The aim is to identify, from 10 crystals of space group I4/mmm, a crystal whose maximum lasting d-shell moment equals 0.159 μB with a tolerance of 0.009 μB. Candidates are calculated one after another with PBEsol+DMFT in w2dynamics. The geometries used here were obtained from earlier relaxations with r2SCAN. The DMFT results are for the paramagnetic state at 600 K.

The candidates are listed below together with their maximum instantaneous d-shell moment, as obtained in earlier calculations.

| candidate | max. instantaneous moment of a d shell (μB) |
|---|---|
| TaNi3 | 1.034 |
| Ta2Ru | 1.517 |
| VNi3 | 1.907 |
| NbNi3 | 1.744 |
| TiVGe | 1.851 |
| V2Ga | 1.905 |
| Ni4Ir5 | 1.062 |
| SrNi2Ge2 | 0.982 |
| Ba3PdO4 | 0.854 |
| MoGe2 | 1.711 |

Earlier results for crystals of space group I4/mmm indicate that those with a larger maximum instantaneous d-shell moment mostly also have a larger maximum lasting d-shell moment, and this trend guides the choice of candidates.

We begin with TaNi3, for which the maximum lasting d-shell moment is 0.031 μB. With the value too low, a larger maximum instantaneous d-shell moment is sought, and Ta2Ru (1.517 μB) is selected. It returns 0.158 μB. This crystal thus satisfies the target, and the search ends after two runs in total.